At which biaxial strain in the (11-20) plane does the strain normal to the plane of Hf3Sn3N8 (R-3m) come to 0.7 %, to within 0.1 %? This is answered here by PBEsol calculations using VASP. Calculations are available only at the settings -2, -1, +1 and +2 %.

The search is begun at +2 %, where -1.2 % is found. Because a crystal that is stretched in a plane usually gets thinner across it, a value that is too low indicates on which side the search should continue. Accordingly, +1 % is tried next, and -0.6 % is obtained.

From a straight line through the two latest points, the target is expected at about -1.2 %. A run at -1 %, the nearest possible setting, gives 0.7 %. The target of 0.7 % is thus reached within the tolerance, and the search ends here.